At which biaxial strain in the (100) plane does ScAl3N4 (Cm) have a mean nearest-neighbour distance of 1.9269 Å, within 0.0008 Å? This is determined with PET-OMat-S calculations in UPET. The available settings are limited to -1, 0, +1 and +2 %. No other values can be run.

Starting at 0 % gives 1.9200 Å. The current value is too low, and stretching a crystal usually moves its atoms apart. The search therefore moves to +2 %. The result there is 1.9292 Å. The target lies between the results at 0 % and +2 %. The next run, at +1 %, gives 1.9250 Å. Look at +1 % and +2 %. No other setting lies between them. The target of 1.9269 Å falls between their results. But both results miss the tolerance. So the search ends with +1 % as the closest, at 1.9250 Å. Drawing a straight line between the two results gives about +1.5 %.

For reference, the runs described above are tabulated below in chronological order.

| strain (%) | mean nearest-neighbour distance (Å) |
|---|---|
| 0 | 1.9200 |
| 2 | 1.9292 |
| 1 | 1.9250 |